This page records a search for the biaxial strain in the (0001) plane that brings the strain normal to the plane of Hg4Se3S (P3m1) to -1.17 % (tolerance 0.20 %), using PBEsol as implemented in VASP. The setting may take the values -2.4, -1.2, +1.2 and +2.4 % and no others.

The first run, at -1.2 %, gives 1.08 %. The result up to this point is too high. Given that a crystal that is stretched in a plane usually gets thinner across it, the setting +2.4 % is taken next, and it gives -2.07 %. The last two runs, joined by a straight line, point to approximately +1.4 %. At +1.2 %, the closest available setting, the value is -1.05 %. As this lies within the tolerance around the target value, -1.17 %, the search stops here after three runs.

The complete set of runs, in the order in which they were made, is given in the following table.

| strain (%) | normal strain (%) |
|---|---|
| -1.2 | 1.08 |
| 2.4 | -2.07 |
| 1.2 | -1.05 |